**Tuning the density of ZnSe (wurtzite) through the biaxial strain in the (0001) plane**

The aim is to find the biaxial strain in the (0001) plane at which the density of ZnSe (wurtzite) equals 5.302 g/cm³ to within 0.010 g/cm³. I use PET-OMAD-S+D3(BJ) calculations carried out with UPET. Only the settings 0, +1, +2 and +3 % could be computed, so the answer has to be chosen from among them.

I begin at 0 %, where I find 5.530 g/cm³. At this point my result was too high. It is known that stretching a crystal usually lowers its density, so the next setting I chose was +1 %, and it yielded 5.455 g/cm³. Following a straight line through the last two runs, the target should lie near +3.0 %. The nearest available setting, +3 %, gives 5.308 g/cm³. The result agrees with 5.302 g/cm³ within the tolerance, which concluded the search. In total I made three runs.